The aim is to find, among 11 crystals that contain barium, one with a shear modulus of 72.74 GPa, to within 2.00 GPa. The shear modulus is calculated with MACE-MPA-0 in MACE, one candidate at a time. Below is the formation energy of each candidate, taken from earlier calculations.

| candidate | formation energy (eV/atom) |
|---|---|
| Ba2YCu5S6 (C2/m) | -1.11 |
| Ba3ZrHf2O9 (P-3m1) | -3.48 |
| Ba3Zr2HfO9 (Cmmm) | -3.43 |
| BaMnPbSb (Imm2) | -0.28 |
| BaSn2PbO6 (Fm-3m) | -1.92 |
| Ba2HfPbO6 (Fm-3m) | -2.69 |
| PaBa2NdO6 (Fm-3m) | -3.40 |
| BaCaRu2O6 (Fm-3m) | -1.82 |
| BaAl2SnO6 (P4/mmm) | -2.37 |
| BaSrCu6O8 (Immm) | -1.24 |
| BaNaTiBiO6 (F-43m) | -2.18 |

For crystals that contain barium, earlier data link a higher formation energy to a lower shear modulus in most cases, and this steers the selection. Starting with BaMnPbSb, the calculated shear modulus is 14.83 GPa. Below target. Next is Ba2HfPbO6, whose formation energy is lower, at -2.69 eV/atom. It returns 72.73 GPa. The result is close enough to the target, and the search among crystals stops here.